Here the search runs over 11 crystals of space group P4/mmm that contain oxygen: the aim is a density of 5.617 g/cm³, within 0.070 g/cm³, and each candidate is calculated on its own with PET-OMat-S in UPET 0.3.1.

What we do know beforehand is the mean atomic mass of every candidate, as follows.

| candidate | mean atomic mass (u) |
|---|---|
| SrCoCO2 | 38.11 |
| SrCaTi2O6 | 31.94 |
| Ba3ZrHf2O9 | 66.95 |
| TiPbSO2 | 63.83 |
| SrCuO2 | 45.79 |
| BaSc2SnO6 | 44.19 |
| Ba2ZrRuO6 | 56.29 |
| Sr2CoCuO6 | 39.37 |
| Ca2ScTaO6 | 40.21 |
| Sr2TaVO6 | 50.31 |
| Ba2TiNbO6 | 51.14 |

For crystals of space group P4/mmm that contain oxygen, past results indicate that the mean atomic mass and the density tend to rise together. A higher mean atomic mass therefore points to a higher density, which informs the next choice.

First up is TiPbSO2: its density comes out at 6.730 g/cm³. The last result is too high. Going to a lower mean atomic mass means Sr2TaVO6, with 50.31 u, and its result is 6.402 g/cm³. Too high, so we turn to a lower mean atomic mass, choosing Ca2ScTaO6 (40.21 u), which gives 5.061 g/cm³. A straight line through the last two points suggests a mean atomic mass near 44.40 u. Of those left, BaSc2SnO6 (44.19 u) comes closest, and yields 5.159 g/cm³. To bring the value up, the next choice has a higher mean atomic mass: SrCuO2, at 45.79 u, giving 5.607 g/cm³. With that result, the search has found its crystal, after five runs.